Target: a lattice parameter a of 6.1831 Å for Zr3Ti5N4 (Amm2), within 0.0020 Å. Setting to vary: share of Zr replaced by Hf. Each value is calculated with PBEsol in VASP 6.6.1. The available settings are 0, 33.3, 66.7 and 100 %. No other values can be run.

First run: 33.3 %. Result: 6.2086 Å.

Too high. With one point the direction is unclear. A second run at 66.7 % gives 6.1971 Å.

The last step went the right way, but not far enough. So we go further, to 100 %. This gives 6.1832 Å.

This is within the tolerance. The search ends after three runs.